## A search over the biaxial strain in the (0001) plane for a chosen volume per atom of NiO2 (P-3m1)

This search aims to find the biaxial strain in the (0001) plane at which NiO2 (P-3m1) attains a volume per atom of 10.007 Å³, to within 0.010 Å³, using PET-MAD-S 1.6+D3(BJ) calculations in UPET. Only the settings -1, -0.5, 0, +0.5 and +1 % were available for the calculations, and any answer must be drawn from them.

A first calculation at 0 % gives 9.943 Å³.

The value so far was too low. Because stretching a crystal usually gives it more volume, the next run used +0.5 %, which gave 10.005 Å³. The value is therefore acceptable, and the search concludes after two runs in total.